The target is an effective hole mass of 1.934 mₑ (within 0.050 mₑ) for WMoS4 (single layer). Calculations with PBE in CP2K locate the required strain along the line at right angles to a shortest lattice vector under uniaxial stress. The accessible settings are limited to 0, +1.5, +3 and +4.5 %.

A first calculation at 0 % returns 2.389 mₑ. Starting from the outermost setting produced a result that was too high. This leaves one side of the range, and +1.5 % is tried next, giving 2.088 mₑ. Still short of the target after a step in the right direction, the search continues at +3 %, yielding 1.847 mₑ. Since neither +1.5 % nor +3 % gives a result within the tolerance, no setting is found, even though these neighbours bracket the target of 1.934 mₑ. The closest is +3 %, at 1.847 mₑ. By linear interpolation, the target corresponds to about +2.5 %.

The complete sequence of calculations is summarized in the following table, in order of execution.

| strain (%) | hole mass (mₑ) |
|---|---|
| 0 | 2.389 |
| 1.5 | 2.088 |
| 3 | 1.847 |